## Finding the strain along [0001] under uniaxial stress that gives Al2O3 (R3m) a desired minimum optical phonon frequency

The question addressed here is at which strain along [0001] under uniaxial stress the minimum optical phonon frequency of Al2O3 (R3m) reaches 181 cm⁻¹, within 2 cm⁻¹, and it is answered by PBE calculations in Quantum ESPRESSO 7.5. Calculations are available only at 0, +0.8, +1.6 and +2.4 %, so the answer can be given only in terms of these settings.

Starting at 0 %, the first run returns 218 cm⁻¹. With the first run at one end of the range producing a value that was too high, only settings lying on one side were left to examine. Of these, +0.8 % came next, and the result was 216 cm⁻¹. Continuing in the same direction, since the last step did not go far enough, the next run at +2.4 % gives 180 cm⁻¹. Since this agrees with the target of 181 cm⁻¹ within the tolerance, no further runs are needed. By interpolation between the runs, a value of exactly 181 cm⁻¹ corresponds to a setting of about +2.356 %.